Exercise: which of 13 crystals that contain indium has a band gap of 1.34 eV, within 0.09 eV? The band gap is calculated with r2SCAN+rVV10 in VASP, one candidate at a time. Structures: relaxed with PBEsol before the calculations reported here.

For each candidate, the mean atomic mass is given:

| candidate | structure | mean atomic mass (u) |
|---|---|---|
| TaNb3In2Ge4Sb2 | I4mm | 101.9 |
| MgIn4CdO8 | F-43m | 51.7 |
| ScGaInN3 | P3m1 | 45.3 |
| In4Sb2AsP | R3m | 101.1 |
| YAlIn2N4 | Pm | 50.2 |
| AlGaIn8As10 | Pm | 88.2 |
| GaInO3 | R3c | 46.5 |
| AlInSbP | R3m | 73.6 |
| NaInO | P4/mmm | 51.3 |
| AlGa3In2P6 | Cm | 54.3 |
| YSc3InN5 | Cmmm | 40.9 |
| ScInO3 | Cc | 41.6 |
| TbInAu2 | Heusler | 166.9 |

Earlier results for crystals that contain indium show mean atomic mass and band gap mostly moving in opposite directions: a higher mean atomic mass, a smaller band gap. The next candidate is chosen accordingly.

Calculating ScGaInN3 first yields a band gap of 2.09 eV. The result is above the target, so we move to a higher mean atomic mass and take AlInSbP, at 73.6 u. Result: 0.00 eV. Linear estimate from the last two results: a mean atomic mass of about 55.5 u. The closest remaining candidate is AlGa3In2P6, at 54.3 u. It gives 1.65 eV. The results so far and the rule guiding the search place the mean atomic mass of the wanted crystal between 54.3 u and 73.6 u. No untried candidate lies in this range, so the search ends without a match. The closest result was that of AlGa3In2P6, at 1.65 eV.